The biaxial strain in the (001) plane is varied until the density of SrS (rock salt) equals 3.831 g/cm³ to within 0.010 g/cm³. Each run is a calculation with PBEsol in Quantum ESPRESSO. Calculations are available only at the following settings: -1.5, -0.75, 0, +0.75 and +1.5 %.

An initial calculation at 0 % yields 3.740 g/cm³.

The present value is too low. As stretching a crystal usually lowers its density, the appropriate next setting is −1.5 %. The calculation at this setting gives 3.837 g/cm³.

As this lies within the tolerance, the search terminates here.

From the runs on either side, the setting that gives exactly 3.831 g/cm³ is estimated by interpolation to be about −1.407 %.